Using HSE06@PBE in GPAW 26.7.0, we calculate the electron affinity of candidates from a set of 14 films with (010) faces, one at a time, until one lies within 0.080 eV of 3.306 eV. The geometries come from an earlier relaxation with r2SCAN. We start from the band gap of each candidate, which earlier calculations provide. The table shows the values.

\begin{tabular}{lrrr}
\hline
candidate & crystal structure & film & band gap (eV) \\
\hline
Al5SbAs3P(010) & Cm & 8.1 Å & 1.8 \\
Ta2O5(010) & Cmmm & 13.1 Å & 2.8 \\
Zn2BeTeS2(010) & Imm2 & 3.9 Å & 2.8 \\
Mg2Zn4Te3S3(010) & Cm & 12.4 Å & 2.6 \\
Na2HfZnO4(010) & C2/m & 7.8 Å & 3.2 \\
YNbO4(010) & Imm2 & 9.9 Å & 5.2 \\
InAlN2(010) & Pna2\_1 & 10.0 Å & 2.4 \\
AlGa2As2P(010) & Cm & 4.0 Å & 2.5 \\
KSeCN(010) & Pbcm & 10.0 Å & 4.6 \\
ZrHfO4(010) & Pc & 5.2 Å & 5.8 \\
CaCl2(010) & Pnnm & 16.2 Å & 6.8 \\
GaIn2P3(010) & Imm2 & 6.1 Å & 1.3 \\
ZnBeHgTe3(010) & Cm & 8.5 Å & 2.3 \\
Na3PN2O6(010) & Imm2 & 5.2 Å & 4.4 \\
\hline
\end{tabular}

Earlier results for films with (010) faces show that those with a larger band gap mostly have a smaller electron affinity. We use this to guide the choice.

The first candidate is Na3PN2O6(010), and its electron affinity comes out as 2.010 eV.

To bring the result up, we choose Al5SbAs3P(010), whose band gap of 1.8 eV is smaller. Its result is 3.889 eV.

Drawing a straight line through the last two points, we expect the target near a band gap of 2.6 eV. We pick Mg2Zn4Te3S3(010) (2.6 eV), the nearest remaining, and get 3.373 eV.

That matches the target within the tolerance, and the search ends with this crystal.